Among 10 crystals of two elements, we look for a crystal whose minimum optical phonon frequency equals 130 cm⁻¹ within 7 cm⁻¹. Each candidate is calculated in turn with PBEsol in VASP 6.6.1. For each candidate, the bulk modulus is known from earlier calculations and appears in the table below.

```
candidate            bulk modulus (GPa)
SiSb2 (Pa-3)                      64.20
Si3Pb (Fmm2)                      61.02
Si3N4 (P6_3/m)                   242.99
Rb2S (antifluorite)               17.63
NiAs2 (fluorite)                 128.88
NbRh3 (Cu3Au type)               284.09
BaSn2 (P-3m1)                     36.59
Zr3Tl (Pm-3n)                    108.70
OsO3 (ReO3 type)                 250.19
AlN (wurtzite)                   202.14
```

Earlier results for crystals of two elements show that those with a higher bulk modulus mostly have a higher minimum optical phonon frequency, and this trend guides the choice among the candidates.

Starting with NiAs2, we find a minimum optical phonon frequency of 169 cm⁻¹.

This is too high, so we turn to a crystal with a lower bulk modulus: SiSb2, with 64.20 GPa, gives 55 cm⁻¹.

The last two results place the target at a bulk modulus of about 106.75 GPa on a straight line. Nearest among the remaining crystals is Zr3Tl (108.70 GPa), which gave 77 cm⁻¹.

Search terminated without result. From the results so far and the search rule, the sought crystal should have a bulk modulus between 108.70 GPa and 128.88 GPa. None of the untried candidates falls in this interval. Closest value obtained: 169 cm⁻¹, for NiAs2.